This entry records a search for the biaxial strain in the (10-10) plane at which CdSe (wurtzite) attains an in-plane stress of -1.09 GPa to within 0.10 GPa, using HSEsol in the unnamed code. Calculations for this entry are available only at -2, -1, +1 and +2 %.

The opening run is made at -2 % and comes out at -1.49 GPa.

So far the result is too low. It is known that more stretching needs more tensile stress, so -1 % is the natural next step, and it gives -0.75 GPa. The search ends without a setting inside the tolerance. The target of -1.09 GPa lies between the results for -2 % and -1 %, which are neighbours among the available settings, but both miss it. The closest is -1 %, with -0.75 GPa. Interpolating linearly between them places the target at roughly -1.5 %.